Among 8 crystals that contain oxygen, I searched for one with a mean nearest-neighbour distance of 1.662 Å, within 0.010 Å. The calculations used PBE in VASP 6.6.1, one candidate per run. This table lists the known mean atomic mass of every candidate.

\begin{tabular}{lr}
\hline
candidate & mean atomic mass (u) \\
\hline
WSnO5 (Pmn2\_1) & 55 \\
TiSiO4 (P6\_3mc) & 23 \\
HfV2MoO8 (Cmmm) & 42 \\
SrRu2PbO6 (P4/mmm) & 59 \\
LiInO2 (I4\_1/amd) & 38 \\
Li4AlGa3O8 (C2) & 24 \\
Ba2TiPbO6 (Fm-3m) & 63 \\
Li2ZnSeO (P4/mmm) & 35 \\
\hline
\end{tabular}

Earlier results for crystals that contain oxygen show that those with a higher mean atomic mass mostly have a larger mean nearest-neighbour distance. I used that to choose among the candidates.

The search began with WSnO5. That gives 1.900 Å. The value is too high. Next came Li2ZnSeO, with a lower mean atomic mass of 35 u. That gives 2.163 Å. With Li2ZnSeO, the rule of thumb failed. Other factors besides mean atomic mass matter here. Since the value lies above the target, I choose a crystal with a lower mean atomic mass. This is TiSiO4 (23 u), which gives 1.662 Å. So this is the crystal that meets 1.662 Å.